The question is which biaxial strain in the (110) plane brings the mean nearest-neighbour distance of InF3 (ReO3 type) to 2.097 Å, within 0.002 Å. Calculations with MACE-MPA-0+D3(BJ) in MACE answer it. The set of possible settings is limited to -3, -2, -1 and 0 %.

First setting: -3 %. Result: 2.066 Å. The value so far is too low. It is known that stretching a crystal usually moves its atoms apart. This points to -1 %. The run there gave 2.086 Å.

Fitting a straight line to the last two points puts the target at about +0.1 %. The run at 0 %, the nearest option, gives 2.097 Å. The target is met at 0 %, with 2.097 Å. In total, three runs were needed.